**Worked exercise: setting the density of ScAgF4 (P4/mmm) through the pressure**

Task: find the pressure that gave ScAgF4 (P4/mmm) a density of 3.98 g/cm³, to within 0.04 g/cm³. The calculations were done with PBEsol in Quantum ESPRESSO. Calculations were limited to the settings 0, 4, 8 and 16 GPa.

A first run was made at 16 GPa. It gave 4.51 g/cm³.

Given a value that was too high, and given that pressure raises the density, the search moved to 4 GPa. The calculation returned 4.01 g/cm³. This was within the tolerance of the target, and the search ended after two runs.